**Matching a wanted minimum direct gap within a set of crystals of two elements**

Among 14 crystals of two elements, a crystal with a minimum direct gap of 4.434 eV, within 0.200 eV, is sought. The candidates are calculated individually with HSEsol in VASP. The structures used here are those obtained from an earlier relaxation with r2SCAN. For all candidates, the mean atomic mass is available in advance, as follows.

| candidate | mean atomic mass (u) |
|---|---|
| SiSn (P-6m2) | 73 |
| GeO2 (P3_221) | 35 |
| IrAs2 (P2_1/c) | 114 |
| CoAs2 (P2_1/c) | 70 |
| Si5Ge (P-3m1) | 36 |
| AlN (rock salt) | 20 |
| ScN (rock salt) | 29 |
| SiC (P6_3mc) | 20 |
| Zn3P2 (P4_2/nmc) | 52 |
| HgS (wurtzite) | 116 |
| TiO2 (rutile) | 27 |
| GeO2 (rutile) | 35 |
| ZnO (rock salt) | 41 |
| K2S (antifluorite) | 37 |

The selection is guided by a trend seen in earlier results for crystals of two elements: those with a higher mean atomic mass tend to have a smaller minimum direct gap.

The first result, for SiSn, is 0.628 eV. Since the value falls short of the target, the next candidate has a lower mean atomic mass. This is SiC (20 u), which yields 4.343 eV. This crystal therefore meets the requirement, and the search concludes after two runs.